Finding the biaxial strain in the (0001) plane that gives Hf4SeS7 (P3m1) a chosen volume per atom

Task: find the biaxial strain in the (0001) plane that brings the volume per atom of Hf4SeS7 (P3m1) to 21.9 Å³. The result may deviate by 0.1 Å³. We compute with r2SCAN+rVV10 in VASP 6.6.1. The available settings are -2.25, -1.5, -0.75 and 0 %. No others can be used.

We start at 0 %. The result is 22.7 Å³. The value so far is too high. We know that stretching a crystal usually gives it more volume. The next setting is therefore -1.5 %. It gives 22.1 Å³. From the last two runs, a straight line gives about -2.00 %. We take -2.25 %, the nearest setting. It returns 21.9 Å³. This is within the tolerance. The search ends.